The target is a Debye temperature of 215 K for MgAgSb (half-Heusler), with a tolerance of 1 K. We vary the pressure and calculate each setting with PET-OMAD-S in UPET. For this question the available settings are 0, 1.5, 3 and 6 GPa. Intermediate values cannot be run.

A first run at 0 GPa yields 186 K. Because the first run already sat at the end of the range and came out too low, every remaining setting lies on one side of it. We therefore continued with 3 GPa and obtained 201 K.

A straight line through the last two runs reaches the target at about 5.8 GPa. The nearest available setting is 6 GPa, which gives 215 K. With this result inside the tolerance, the search is complete. It took three runs in total.

Below, the same runs are set out in a single table, in the order in which they were carried out.

```json
[
  {"pressure (GPa)": 0, "elastic Debye temperature (K)": 186},
  {"pressure (GPa)": 3, "elastic Debye temperature (K)": 201},
  {"pressure (GPa)": 6, "elastic Debye temperature (K)": 215}
]
```